Searching crystals that contain germanium for a given minimum direct gap

I wanted one of 10 crystals that contain germanium with a minimum direct gap of 4.50 eV, within 0.20 eV. The candidates were calculated one by one with PBE0 in VASP. The atomic positions and cells were relaxed with PBEsol first, and the calculations here were run on those structures. For each candidate, the mean atomic mass is already available:

| candidate | structure | mean atomic mass (u) |
|---|---|---|
| Ti3GeO8 | P3m1 | 28.69 |
| Ge2TeSe | R-3m | 87.96 |
| Ge3N4 | P6_3/m | 39.13 |
| ZrTiGe2O6 | I4mm | 38.03 |
| SiGe4 | Imma | 63.72 |
| SiGe3O8 | Cmmm | 31.16 |
| SiGeSn2O8 | Cmm2 | 38.84 |
| Ti3GeO8 | C2 | 28.69 |
| Si3Ge | R3m | 39.22 |
| Ge2TeSe | R3m | 87.96 |

For crystals that contain germanium, earlier results suggest that those with a higher mean atomic mass mostly have a smaller minimum direct gap. That helps narrow down which candidate to try.

Ti3GeO8 (C2) comes first, at 5.97 eV. Since the result is above the target, I picked a crystal with a higher mean atomic mass, Si3Ge with 39.22 u, and got 2.50 eV. The linear estimate from the last two results is a mean atomic mass of about 33.15 u. SiGe3O8 comes closest among those left, with 31.16 u, and gives 5.00 eV. Too high. Moving to a higher mean atomic mass, the next candidate is ZrTiGe2O6 (38.03 u), which gives 4.44 eV. This crystal fits 4.50 eV, which means the search is over after four runs.